# AlCuBr2Cl2 (Cm): adjusting the strain along [010] under uniaxial stress to set the volume per atom

To find the strain along [010] under uniaxial stress at which AlCuBr2Cl2 (Cm) has a volume per atom of 23.09 Å³ (within 0.02 Å³), I ran PET-OMat-S+D3(BJ) calculations in UPET. Runs are restricted to the following settings: -2, -1, 0, +1 and +2 %.

A first calculation at 0 % returns 22.99 Å³. So far the value is too low. The next setting follows from the fact that stretching a crystal usually gives it more volume, which points to +2 %. Its result is 23.20 Å³. From the last two runs, a linear estimate lands at about +1.0 %. At +1 %, the closest setting available, the result is 23.10 Å³. The value is acceptably close to 23.09 Å³, so no further runs are needed.